Which pressure brings the band gap of GaP (zinc blende) to a set value

We look for the pressure that brings the band gap of GaP (zinc blende) to 1.38 eV, allowing a deviation of 0.03 eV. The runs are r2SCAN calculations carried out in the unnamed code. Here the available settings are -2, -1, 0, 0.9, 2.1, 4.5, 9, 15, 22.5 and 30 GPa, and results exist for no others.

A first calculation at 0 GPa yields 1.85 eV. That lies above the target. To learn which way to move, we add a run at 15 GPa, which gives 1.58 eV. Taking the last two runs as points on a straight line puts the target at roughly 26.11 GPa. Running at 22.5 GPa, as near to that as the settings allow, gives 1.47 eV. A linear estimate based on the last two runs gives about 28.64 GPa. The nearest possible setting, 30 GPa, yields 1.36 eV. The result agrees with 1.38 eV to within the tolerance, and no further runs are needed.

Each run mentioned above appears once in the table that follows, in the order it was done.

```json
[
  {"pressure (GPa)": 0, "band gap (eV)": 1.85},
  {"pressure (GPa)": 15, "band gap (eV)": 1.58},
  {"pressure (GPa)": 22.5, "band gap (eV)": 1.47},
  {"pressure (GPa)": 30, "band gap (eV)": 1.36}
]
```